The target is a mean nearest-neighbour distance of 2.151 Å for BaTiO3 (cubic perovskite), with a tolerance of 0.001 Å. We vary the strain along [111] under uniaxial stress and calculate each setting with rigid-ion Morse in LAMMPS. Only the settings -3.6, -2.4, -1.2 and 0 % can be computed, and the search is restricted to these values.

The search begins at 0 %, with a result of 2.167 Å.

The result so far is too high, and stretching a crystal usually moves its atoms apart. On that basis the search continues with -1.2 %, which returns 2.159 Å.

Following a straight line through the last two runs leads to roughly -2.4 %. The closest available setting, -2.4 %, yields 2.151 Å.

This meets the target of 2.151 Å within the tolerance, so no further runs are needed.

The table below lists all of the runs described above, in the order in which they were made.

```
strain (%),mean nearest-neighbour distance (Å)
0,2.167
-1.2,2.159
-2.4,2.151
```